## Locating the biaxial strain in the (001) plane at which HfTiCN (P4/mmm) attains a given minimum optical phonon frequency

We seek the biaxial strain in the (001) plane at which the minimum optical phonon frequency of HfTiCN (P4/mmm) equals 199.40 cm⁻¹ to within 0.40 cm⁻¹. The calculations use PET-MAD-S 1.6 as implemented in UPET. Runs are limited to -2, -1, 0, +1 and +2 %, and no intermediate settings are available.

A first calculation is made at 0 % and gives 197.36 cm⁻¹. This is too low, and a single run does not show which way to go, so a second run is made at −2 %. It gives 200.53 cm⁻¹. The last two results define a straight line that meets the target at about −1.3 %. At −1 %, the nearest setting available, the value is 199.24 cm⁻¹. This lies within the tolerance, and the search is complete after three runs in total.